From 13 films with (001) faces, a crystal with an ionisation energy of 6.24 eV, within 0.10 eV, was sought. Each candidate was calculated individually with LDA in VASP 6.6.1. All crystal structures had been relaxed with PBE before these calculations.

The table below gives the band gap for each candidate, as obtained in previous calculations.

```
candidate        crystal structure                     film  band gap (eV)
MgGeO3(001)                   C2/m                   17.8 Å          2.350
Ge5Sn(001)                    C2/m         10.7 Å, H-capped          0.408
Ga2O3(001)                    C2/m                   11.4 Å          0.906
HfTiO4(001)                 P2_1/c                   10.4 Å          2.540
ZrSiO4(001)                 I4_1/a                   10.6 Å          3.946
Ti3S2O4(001)                     –    9 Å, S at the surface          0.549
Ca3Pb2Br10(001)                  –  11 Å, Pb at the surface          2.912
ZrHfO4(001)                 P2_1/c                   10.8 Å          3.406
BaO2(001)                   I4/mmm                    6.9 Å          2.363
CsAlBr4(001)                  Pnma                   10.3 Å          4.055
BiSeCl(001)                   Pnma                    7.8 Å          1.654
HfO2(001)                     Pbca                    5.1 Å          3.002
CaBr2(001)                       –  11 Å, Ca at the surface          3.995
```

For films with (001) faces, previous results indicated that a larger band gap was mostly accompanied by a higher ionisation energy. This trend was used to choose the next candidate.

1. Starting with HfO2(001), we obtained 7.64 eV.
2. The result was too high, so a crystal with a smaller band gap was chosen next: Ga2O3(001), with a band gap of 0.906 eV. It gave 7.14 eV.
3. As the last result was too high, the search moved to a smaller band gap and took Ge5Sn(001) (0.408 eV), giving 4.69 eV.
4. The straight line through the previous two results reached the target at a band gap of about 0.723 eV. Among those left, Ti3S2O4(001) was nearest, at 0.549 eV, and its result was 6.34 eV.

This matched the target of 6.24 eV within the tolerance, so this crystal was the one being looked for.